### Searching crystals that contain zirconium for a set formation energy

Of 10 crystals that contain zirconium, we looked for one with a formation energy of -1.4111 eV/atom to within 0.0700 eV/atom, calculating the formation energy with SevenNet-l3i5 in SevenNet for one candidate at a time. The mean atomic mass was already known for each candidate and is listed below.

| candidate | structure | mean atomic mass (u) |
|---|---|---|
| ZrHfCrN3 | Imm2 | 60.62 |
| ZrTiSi4 | Amm2 | 41.91 |
| Zr3O | P6_322 | 72.42 |
| Zr2HfSiO8 | Pmmm | 43.08 |
| ZrTi3N4 | Pm-3m | 36.36 |
| Zr3SiO8 | P4/mmm | 35.81 |
| Zr2TeS3 | R-3m | 67.70 |
| ZrSnO3 | R3m | 51.59 |
| Zr3GeO8 | P2/m | 39.52 |
| SrZrAl2O6 | R32 | 32.88 |

Among crystals that contain zirconium, earlier results had shown that the formation energy was mostly higher where the mean atomic mass was higher. We used this to pick candidates.

The search began with ZrSnO3, at -2.4159 eV/atom.

To bring the value up, we picked Zr2TeS3, with a higher mean atomic mass of 67.70 u, and obtained -1.3468 eV/atom.

It met the target of -1.4111 eV/atom, so no further crystals were examined.